One of 14 crystals of space group R-3m is to be identified whose volume per atom comes to 9.7 Å³, within 0.3 Å³. The candidates are calculated in turn with PET-OMat-S in UPET.

The mean atomic mass of each candidate is already known and is listed in the following table.

\begin{tabular}{lr}
\hline
candidate & mean atomic mass (u) \\
\hline
TiCrC2 & 30.97 \\
CrFeIr4Ge2 & 127.75 \\
TiW & 115.85 \\
Si5PbN8 & 32.83 \\
Sc2Ga2InN5 & 41.42 \\
Ru2N & 72.05 \\
ZrTaW2Mo4 & 127.96 \\
HfTi2V2N5 & 44.61 \\
ZrTaNb2N4 & 64.25 \\
LiGaO2 & 27.17 \\
Al2Cu3Ru3 & 68.48 \\
Zn2Cr3AlS8 & 40.73 \\
Fe5NiO8 & 33.28 \\
TaNb4C5 & 61.26 \\
\hline
\end{tabular}

Within crystals of space group R-3m, those with a higher mean atomic mass have in earlier results mostly shown a larger volume per atom. The next candidate is chosen with this in mind.

The search begins with ZrTaW2Mo4. Its volume per atom is 16.7 Å³. Since the value is too high, the search moves to a lower mean atomic mass and takes HfTi2V2N5 (44.61 u), which yields 9.8 Å³. Since this crystal matches the target of 9.7 Å³, the search concludes with it.